Finding the share of Al replaced by Ga that gives AlP (zinc blende) a chosen maximum zone-centre vibration frequency

Suppose we want the maximum zone-centre vibration frequency of AlP (zinc blende) to be 348.9 cm⁻¹, within 4.0 cm⁻¹. At which share of Al replaced by Ga does this happen? We find out through calculations with PBE, run in VASP. Only 0, 25, 50, 75 and 100 % are available as settings for the runs, and any answer must be chosen from among them.

The first run is made at 0 % and gives a value of 426.3 cm⁻¹. Since the first run sat at the edge of the available settings and its value was too high, all remaining candidates lie on one side. Of these, 50 % comes next, and it gives 423.4 cm⁻¹.

Since the direction was right but the distance too small, the next run is at 100 %, which yields 348.4 cm⁻¹. This is close enough to 348.9 cm⁻¹ to count as a match, so no further runs are needed. In total we made three runs. Interpolating between the calculated points, we estimate that the value would be exactly 348.9 cm⁻¹ at roughly 99.7 %.